Tuning the volume per atom of ZnBe2CdTe4 (Cm) by share of Te replaced by Se

Aim: find the share of Te replaced by Se at which ZnBe2CdTe4 (Cm) has a volume per atom of 23.306 Å³, within 0.300 Å³. The runs use revPBE+D3 in SIESTA 5.4.2. We can run at 0, 25, 50, 75 and 100 % and at no other settings.

At 0 % the calculation returns 26.353 Å³. Value too high on the first run, at the limit of the range. With only one side left to try, 25 % is the obvious next step. It returns 24.765 Å³. By a linear estimate the target sits at about 48 %, so the next run is at the nearest available setting, 50 %. Result: 23.435 Å³. That is within the tolerance of the target, so the search stops here after three runs.